Using PBEsol in VASP, we calculate the linear thermal expansion coefficient at 300 K of 11 crystals that contain magnesium one by one until a value of 16.9 ×10⁻⁶/K, within 0.7 ×10⁻⁶/K, turns up.

The table below lists the formation energy for each candidate, taken from earlier calculations.

```
candidate       structure  formation energy (eV/atom)
Na4Mg3ZnAs4         I-42m                     -0.5678
Mg3ZnS4             P-43m                     -1.2522
LaMg2         cubic Laves                     -0.1070
LiMgRhSn            F-43m                     -0.5445
MgZn2Se3             P3m1                     -0.8359
CaMg2As2            P-3m1                     -0.9426
Mg3PbSe4            Pm-3m                     -0.9754
Mg4TeSe3               Cm                     -1.1056
MgZnO2               R-3m                     -2.1059
Ca2MgC3N6            C2/m                     -0.8586
MgPdBi       half-Heusler                     -0.4876
```

We choose candidates with one rule in mind: in earlier results for crystals that contain magnesium, those with a higher formation energy mostly had a larger linear thermal expansion coefficient at 300 K.

For MgZn2Se3, the first crystal calculated, the linear thermal expansion coefficient at 300 K is 6.1 ×10⁻⁶/K. The result is below the target, which points to a crystal with a higher formation energy. For MgPdBi, with a formation energy of -0.4876 eV/atom, the value obtained is 13.0 ×10⁻⁶/K. Drawing a straight line through the two latest results gives a formation energy of about -0.2907 eV/atom. We take LaMg2, at -0.1070 eV/atom the closest of those left, and get 16.7 ×10⁻⁶/K. This is the crystal we were looking for, so the search ends here.